The problem is to find which of 10 crystals that contain carbon has a shear modulus of 177.98 GPa, within 6.00 GPa. The shear modulus is calculated with SevenNet-l3i5 in SevenNet, for one candidate at a time. Earlier calculations provide the formation energy for every candidate. These values are collected below.

| candidate | structure | formation energy (eV/atom) |
|---|---|---|
| TiC | zinc blende | −0.163 |
| Hf2TiC3 | Immm | −0.932 |
| TaNbC2 | Pmma | −0.490 |
| Zr2TaC2N | P-3m1 | −1.139 |
| Ta4CrC5 | R-3m | −0.458 |
| Hf3Nb4C3N4 | Cm | −1.097 |
| TaNbVC3 | P3m1 | −0.522 |
| TaNbVC3 | I4mm | −0.514 |
| Ge4Sn5C | R3m | 0.294 |
| Al2TeC | R3m | −0.063 |

Among crystals that contain carbon, a higher formation energy has mostly gone together with a lower shear modulus in earlier results. We use this tendency to choose among the candidates. The first candidate is TaNbVC3 (I4mm). Its shear modulus comes out as 164.61 GPa. The value lies below the target, which points to a crystal with a lower formation energy. For TaNbVC3 (P3m1), with −0.522 eV/atom, the result is 156.51 GPa. For TaNbVC3 (P3m1), the value moved away from the target rather than toward it. The formation energy is therefore not the only factor, and the search goes on. As the result is too low, we proceed to Hf2TiC3, whose formation energy of −0.932 eV/atom is lower. The calculation gives 178.42 GPa. This crystal is therefore the one sought, and the search ends here.